The task is to find the strain along [001] under uniaxial stress at which BaCdBiF (P4/nmm) has a band gap of 0.28 eV. A deviation of 0.01 eV is allowed. Each run is a calculation with PBE, done in the unnamed code. The runs can be done at -1, 0, +1 and +2 %. No other settings are possible.

We start at -1 %. The result is 0.17 eV. Step 2. The value from the first run is too low. That run used an end setting, so all remaining settings lie on one side of it. We take 0 % next. The result is 0.20 eV. Draw a straight line through the last two results. It meets the target near +2.7 %. We run at +2 %, the closest setting. The result is 0.28 eV. This meets the target of 0.28 eV within the tolerance. The search took three runs.